This search aimed to find, among 9 films with (100) faces that contain oxygen, one whose electron affinity came within 0.200 eV of 3.785 eV. Each candidate was calculated in turn with optB88-vdW using SIESTA 5.4.2. Prior to these calculations, PBEsol had been used to relax the crystal structures.

Before the search, the band gap of every candidate was available from earlier work, and these values were tabulated as follows.

| candidate | crystal structure | film | band gap (eV) |
|---|---|---|---|
| LaNbSi2O8(100) | I-4m2 | 3.4 Å | 1.167 |
| HfGeO4(100) | Cmmm | 13.1 Å | 1.101 |
| SrZrO3(100) | Pnma | 5.8 Å | 3.555 |
| Hf2N2O(100) | C2/m | 11.1 Å | 1.780 |
| Sr2ZrHfO6(100) | I4/m | 8.6 Å | 3.743 |
| GeSnO4(100) | P-42_1m | 4.6 Å | 2.317 |
| Ga2O3(100) | C2/m | 11.9 Å | 2.155 |
| BaZnSO(100) | Cmcm | 3.9 Å | 3.064 |
| ZrO2(100) | Pca2_1 | 7.9 Å | 3.525 |

In selecting candidates, I relied on the trend found earlier for films with (100) faces that contain oxygen: those with a larger band gap mostly showed a smaller electron affinity.

For the first candidate, GeSnO4(100), the calculation gave an electron affinity of 5.959 eV. Since the result was too high, the next candidate was chosen with a larger band gap. This was ZrO2(100) (3.525 eV), which gave 3.792 eV. This crystal met the target within the tolerance, which concluded the search after two runs.